We want a crystal with a mean nearest-neighbour distance of 2.2219 Å, give or take 0.0200 Å, from a set of 9 crystals of space group P-3m1. Each candidate gets its own PBEsol calculation in GPAW. The candidates and their known mean atomic mass are as follows.

| candidate | mean atomic mass (u) |
|---|---|
| LaScO3 | 46.4 |
| Pb6SeS5 | 123.5 |
| InCu2Au | 109.7 |
| SiC2 | 17.4 |
| Hf5NbC4 | 103.3 |
| AlCu2Ag | 65.5 |
| CoRu2 | 87.0 |
| Ti2VC3 | 30.5 |
| Co2IrSi6 | 53.2 |

Among crystals of space group P-3m1, a higher mean atomic mass has mostly gone with a larger mean nearest-neighbour distance in earlier results. That guides the choice here.

We start with Ti2VC3 and get 2.1113 Å. That is below the target. A crystal with a higher mean atomic mass should help, so LaScO3 (46.4 u) is next, giving 2.2132 Å. This is the crystal we were looking for, so the search stops here.